### Search over strain along [001] under uniaxial stress for a target volume per atom in Si3Ge2SnC2 (Cm)

Objective: a volume per atom of 16.527 Å³ ± 0.020 Å³ for Si3Ge2SnC2 (Cm), reached by adjusting the strain along [001] under uniaxial stress. Method: PBEsol, run in GPAW. Calculations are restricted to the settings -2, -1, 0, +1 and +2 %.

At -2 %, the first calculation yields 16.446 Å³. The result so far is too low, and stretching a crystal usually gives it more volume. On that basis the search continues with -1 %, which returns 16.529 Å³. This is within tolerance of the target, and the search ends.